The aim is to find the share of In replaced by Al at which the mean nearest-neighbour distance of In3AsP2 (Cm) reaches 2.4185 Å within 0.0050 Å. Each run uses PBE in VASP. Only the settings 0, 33.3, 66.7, 83.3 and 100 % are available for calculation.

The first run, at 66.7 %, gives 2.4350 Å.

Too high a value results. A second run at 83.3 % is made to find the direction and gives 2.4213 Å. The target is met within the tolerance. The search ends with this run.